A crystal is sought among 9 crystals of space group Amm2 whose effective electron mass lies within 0.02 mₑ of 0.62 mₑ. The candidates are calculated in turn with PBE, run in SIESTA. Structural relaxation preceded the calculations and was done with r2SCAN. Earlier calculations have already determined the minimum direct gap of each candidate. These values are listed here.

```
candidate,minimum direct gap (eV)
Zr3HfO8,4.148
KHf2BiO6,3.902
Hf2SnPbO6,2.445
KLaHf2O6,3.729
ScTaSn2O6,2.508
Ba2TiPbO6,1.116
NaScHf2O6,3.591
Ba2ScTaO6,1.653
ScTaGe2O6,3.072
```

Among crystals of space group Amm2, earlier results show a common trend: the larger the minimum direct gap, the larger the effective electron mass, in most cases. This trend directs the search.

1. We start with Hf2SnPbO6, which gives 0.35 mₑ.
2. Since the value falls short of the target, we turn to a crystal with a larger minimum direct gap, KLaHf2O6 (3.729 eV). Its result is 0.63 mₑ.

Its result lies within the tolerance, so this is the crystal that was looked for.